Using PBE in SIESTA, we search for the biaxial strain in the (10-10) plane at which the strain normal to the plane of MgCdS2 (R3m) equals 2.5 % within 0.3 %. In this exercise, calculations are limited to -3, -1.5, +1.5 and +3 %.

Our first run is at +3 %. The result is -3.0 %. The current value is too low. We know that a crystal that is stretched in a plane usually gets thinner across it. That points to -1.5 % as the next setting, and it gives 1.6 %. Fitting a straight line through the last two runs gives about -2.4 % for the target. The next run is therefore at -3 %, the nearest available setting, and gives 3.1 %. The target of 2.5 % sits between the results for -3 % and -1.5 %, but no setting lies between these two, and neither result is within the tolerance. The closest is -3 %, with 3.1 %. A straight line through both results hits the target at about -2.4 %.